This section determines the pressure that brings the volume per atom of Rh (fcc) to 13.155 Å³ within 0.040 Å³. The calculations use WC in Quantum ESPRESSO 7.5. Our calculations admit no settings other than 0, 5, 10 and 15 GPa.

At 0 GPa, the starting point, the calculation yields 13.648 Å³. So far the value is too high. Given that pressure lowers the volume per atom, the search turns to 5 GPa, where the calculation yields 13.426 Å³. Drawing a straight line through the last two results, we expect the target at about 11.1 GPa. The nearest setting we can use is 10 GPa, which yields 13.223 Å³. The last change points the right way without reaching the target, so we push on to 15 GPa. There we find 13.038 Å³. Both 10 GPa and 15 GPa, two adjacent settings, miss the tolerance, although their results enclose the target 13.155 Å³. The best available choice is 10 GPa, with 13.223 Å³. Linear interpolation between the two results gives about 11.8 GPa as the point where the target lies.